# Picking out one of the crystals of four elements by its formation energy

The question is which of 14 crystals of four elements reaches a formation energy of -2.084 eV/atom, give or take 0.100 eV/atom. Each candidate gets its own WC calculation in SIESTA.

We start from the mean atomic mass of each candidate, which is already known:

```
candidate	structure	mean atomic mass (u)
TiNbV2O8	Pm	31
Zn2SiSnSb4	I-4	96
Ba2LaTaO6	C2/m	69
Zn4CdSnO6	R3	49
MgCdSi2As4	I-4	62
LuScBiSb	R3m	138
CdHgSeS	P3m1	106
TiAl4CoNi2	Pm	42
Cd2SiGeAs4	I-4	78
RbLiNb2O6	R3	37
AlGa3P2N2	Cm	41
InNi2AgSb	P3m1	92
ZrHf2SiO8	Pm	50
CuBiNF	P3m1	76
```

For crystals of four elements, a higher mean atomic mass has mostly gone with a higher formation energy in earlier results, so that's a useful guide here.

We begin with CuBiNF and get a formation energy of -0.248 eV/atom. The value being too high, the search turns to TiNbV2O8, which has a lower mean atomic mass (31 u). Its calculated value is -2.773 eV/atom. A straight line through the last two results puts the target at a mean atomic mass of about 43 u. The closest remaining candidate is TiAl4CoNi2, at 42 u, and it gives -0.301 eV/atom. Fitting a straight line through the last two results, we'd want a mean atomic mass of roughly 34 u. RbLiNb2O6 comes closest among the rest at 37 u. It gives -2.637 eV/atom. Too low. Next is AlGa3P2N2, whose mean atomic mass is higher at 41 u, and it gives -0.385 eV/atom. If you put the results so far next to the rule that guided the search, the window for mean atomic mass is 37 u to 41 u. That's where the crystal we're after should be. The trouble is that none of the remaining candidates lands there. Our nearest result is for RbLiNb2O6: -2.637 eV/atom.